At which pressure does the mean nearest-neighbour distance of Si7Ge4C3 (Imm2) reach 2.0835 Å, within 0.0030 Å? Calculations with PET-OMAD-S in UPET 0.3.1 answer this. Runs are possible only at 0, 2.5, 5 and 10 GPa.

First run: 5 GPa, giving 2.1063 Å.

The value so far is too high. Since pressure usually brings the atoms closer together, the next run moves to 10 GPa, which gives 2.0819 Å. This falls within the tolerance, so the search for 2.0835 Å ends with two runs.